I want to find which of 15 crystals that contain scandium has an effective electron mass of 0.81 mₑ, within 0.07 mₑ. I calculate the effective electron mass one candidate at a time with TPSS in VASP 6.6.1. The crystal structures were relaxed beforehand with PBEsol, not with the method used here.

I list the minimum direct gap of each candidate here, as known from earlier calculations.

```
candidate,structure,minimum direct gap (eV)
Sc2TaNbO8,P2,3.8
Lu2ScAlO6,I4/m,3.7
Sc2AlBiO6,P-6m2,2.2
ScAl3O6,R3,5.4
ScAl2InO6,P-3m1,3.3
ScTaO4,Pc,3.2
ScInO3,R3c,3.0
Sc2InN3,I4/mmm,0.6
Sc2AlInO6,P-6m2,2.9
Y2ScAlO6,R-3,4.6
YSc2AlO6,P-6m2,3.8
Sc2GaN3,I4/mmm,0.5
Sc2CdO4,spinel,3.0
ScAl2InO6,R3,3.7
Y2ScGaN4,R-3m,1.4
```

The choice is guided by earlier results for crystals that contain scandium, where a larger minimum direct gap has mostly come with a larger effective electron mass. For Sc2CdO4, the first candidate, I get 0.36 mₑ. Too low, so I move to a larger minimum direct gap and pick YSc2AlO6 (3.8 eV). The result is 0.63 mₑ. Drawing a straight line through the two most recent results, the target corresponds to a minimum direct gap of roughly 4.3 eV. Of the candidates left, Y2ScAlO6 (4.6 eV) is nearest, and its result is 0.84 mₑ. So this is the one, found after three runs.